Problem: at which share of Sc replaced by Al does the density of YSc4N5 (C2/m) reach 4.631 g/cm³, to within 0.009 g/cm³? We answer this with PBEsol calculations in VASP 6.6.1. Keep in mind that calculations are available only at 0, 25, 50, 75 and 100 %, so the answer has to be one of these settings.

The first run, at 100 %, gives 4.583 g/cm³.

A value that is too low at an extreme setting leaves only one direction open. Accordingly, 50 % was examined next, and it gave 4.672 g/cm³.

The linear estimate through the last two runs is about 73 %. At 75 %, the nearest setting available, the result is 4.628 g/cm³.

That is within the tolerance, which ends the search after three runs.